**Crystals of space group R-3m: search for a crystal with the required band gap**

The objective was a band gap of 0.972 eV, within 0.200 eV, from one of 12 crystals of space group R-3m. Candidates were calculated one after another in GPAW 26.7.0 with HSE06@PBE. All calculations used structures previously relaxed at the r2SCAN level.

The candidates and their known mean atomic mass were as follows.

\begin{tabular}{lr}
\hline
candidate & mean atomic mass (u) \\
\hline
AgHF2 & 37 \\
GeC & 42 \\
Rb2LiInCl6 & 51 \\
KN3 & 20 \\
TlBiSe2 & 143 \\
TlBiS2 & 119 \\
MgSiN2 & 20 \\
SnCN2 & 40 \\
KInS2 & 55 \\
SiGe5N8 & 36 \\
SrCa2P2O8 & 28 \\
Al3GaH12 & 10 \\
\hline
\end{tabular}

For crystals of space group R-3m, earlier results indicated that the band gap was mostly smaller where the mean atomic mass was higher. The search made use of this.

Run one was done for GeC and gave 1.214 eV. To bring the value down, a higher mean atomic mass was needed. Rb2LiInCl6, at 51 u, was calculated and returned 4.762 eV. Rb2LiInCl6 did not follow the rule of thumb: its result moved away from the target. The mean atomic mass alone was therefore not decisive, and further candidates were calculated. To bring the value down, a higher mean atomic mass was needed. TlBiS2, at 119 u, was calculated and returned 0.881 eV. This crystal satisfied the criterion, and the search was closed.